From 10 point defects in crystals that contain antimony, a crystal with a defect formation energy of 0.49 eV, within 0.04 eV, was sought. Each candidate was calculated individually with PBE+D3(BJ) in CP2K. Values of the outward shift of the neighbours from earlier calculations are given for all candidates in the table that follows.

```json
[
  {"candidate": "SbSI", "crystal structure": "Pnma", "defect": "I-on-S antisite, cell of 24 atoms", "mean outward shift of neighbours (Å)": 0.235},
  {"candidate": "BiSb3Te5Se", "crystal structure": "R3m", "defect": "Bi-on-Sb antisite (site 3 of 3), cell of 30 atoms", "mean outward shift of neighbours (Å)": 0.048},
  {"candidate": "Sb2S3", "crystal structure": "R-3m", "defect": "S vacancy (3-fold site), −0.5% biaxial strain in the (0001) plane, cell of 34 atoms", "mean outward shift of neighbours (Å)": -0.125},
  {"candidate": "La4BiSb", "crystal structure": "I4mm", "defect": "Bi vacancy, cell of 29 atoms", "mean outward shift of neighbours (Å)": -0.033},
  {"candidate": "Sb2Te2Se", "crystal structure": "R3m", "defect": "Sb-on-Te antisite (3-fold site), cell of 35 atoms", "mean outward shift of neighbours (Å)": -0.119},
  {"candidate": "LiSbTe2", "crystal structure": "R-3m", "defect": "Sb-on-Te antisite, −1% biaxial strain in the (0001) plane, cell of 28 atoms", "mean outward shift of neighbours (Å)": 0.000},
  {"candidate": "Ga5SbAs4", "crystal structure": "Cm", "defect": "Sb-on-As antisite (site 2 of 4), cell of 30 atoms", "mean outward shift of neighbours (Å)": 0.139},
  {"candidate": "GaIn2SbAs2", "crystal structure": "P3m1", "defect": "Sb vacancy, cell of 23 atoms", "mean outward shift of neighbours (Å)": -0.332},
  {"candidate": "Sb4Te3Se3", "crystal structure": "P2/m", "defect": "Te vacancy (3-fold site), cell of 29 atoms", "mean outward shift of neighbours (Å)": -0.150},
  {"candidate": "Sb8Se5S7", "crystal structure": "Pm", "defect": "Se vacancy (site 3 of 5), cell of 39 atoms", "mean outward shift of neighbours (Å)": -0.201}
]
```

The choice was guided by earlier results for point defects in crystals that contain antimony, in which a larger outward shift of the neighbours mostly went with a lower defect formation energy.

Starting with the Sb vacancy in GaIn2SbAs2, we obtained 1.30 eV. Since the value exceeded the target, the next candidate had a larger outward shift of the neighbours. This was the Te vacancy in Sb4Te3Se3 (-0.150 Å), which gave 1.58 eV. The result for the Te vacancy in Sb4Te3Se3 moved away from the target, against the rule of thumb, so the outward shift of the neighbours did not determine the outcome by itself. The search continued. As the last result was too high, the search moved to a larger outward shift of the neighbours and took the Sb-on-Te antisite in LiSbTe2 (0.000 Å), giving 0.93 eV. A linear estimate from the two most recent results put the target near an outward shift of the neighbours of 0.102 Å. The closest remaining candidate was the Sb-on-As antisite in Ga5SbAs4, with 0.139 Å, which yielded 0.51 eV. This crystal met the requirement, and the search ended after four runs.